Here the question is at which biaxial strain in the (001) plane the density of NbN (I4_1md) comes to 8.453 g/cm³ (within 0.010 g/cm³). Calculations with r2SCAN in VASP provide the answer. Runs are available at -2.25, -1.5, -0.75 and 0 % and at no other settings.

Beginning at 0 %, we find 8.168 g/cm³. The value so far is too low. Since stretching a crystal usually lowers its density, the next run moved to -1.5 %, which gave 8.360 g/cm³. The linear estimate based on the last two runs is about -2.23 %. Running at -2.25 %, the nearest setting on offer, gives 8.457 g/cm³. This is close enough to 8.453 g/cm³ to satisfy the tolerance, and the search stops at this point.